The task is to find, among 10 crystals of space group I4/mmm, one with a maximum zone-centre phonon frequency without LO shift of 589.97 cm⁻¹ ± 20.00 cm⁻¹. The candidates are calculated one after another with PBE in the unnamed code.

The mean nearest-neighbour distance of each candidate is known from earlier calculations and is listed below.

| candidate | mean nearest-neighbour distance (Å) |
|---|---|
| LiCuO | 1.895 |
| LaPd2Ge2 | 2.707 |
| Li2Nb2ZnO7 | 2.030 |
| ZrAg2 | 2.918 |
| Ti2N2O | 1.894 |
| Zr2Au | 2.998 |
| YIn2BN4 | 1.877 |
| Co2Au | 2.506 |
| Cu2Pt | 2.556 |
| In4Au | 3.158 |

For crystals of space group I4/mmm, earlier results suggest that a larger mean nearest-neighbour distance usually comes with a lower maximum zone-centre phonon frequency without LO shift, so the choice follows that trend.

The search begins with Zr2Au, and the result is 207.57 cm⁻¹.

The last value is too low. Choosing a smaller mean nearest-neighbour distance leads to Co2Au, with a mean nearest-neighbour distance of 2.506 Å, which gives 246.92 cm⁻¹.

A candidate with a smaller mean nearest-neighbour distance should bring the value up. The next one is LiCuO, whose mean nearest-neighbour distance is 1.895 Å, and it gives 592.47 cm⁻¹.

With a result this close to 589.97 cm⁻¹, this crystal is the one looked for, and the search is complete.